**Finding a target transverse speed of sound among crystals of space group Amm2**

This section looks for a transverse speed of sound of 3.173 km/s, within 0.090 km/s, among 8 crystals of space group Amm2. We compute the transverse speed of sound of each candidate separately, with PBEsol in VASP.

The following table lists the mean nearest-neighbour distance of the candidates. All values come from earlier calculations.

| candidate | mean nearest-neighbour distance (Å) |
|---|---|
| AlB3Sb4 | 2.33 |
| NaNbO3 | 2.02 |
| Al4Sb3P | 2.53 |
| AlB3P4 | 2.02 |
| AlB3As4 | 2.13 |
| ZnCd3Se3S | 2.51 |
| ZnCd3TeSe2S | 2.55 |
| BaGeO3 | 1.96 |

The choice follows a trend seen in earlier results for crystals of space group Amm2. Those with a larger mean nearest-neighbour distance mostly have a lower transverse speed of sound.

AlB3As4 is calculated first. It gives 4.142 km/s.

This is too high. So a crystal with a larger mean nearest-neighbour distance is next: AlB3Sb4, with a mean nearest-neighbour distance of 2.33 Å. It gives 3.100 km/s.

The crystal matches the target within the tolerance. The search ends.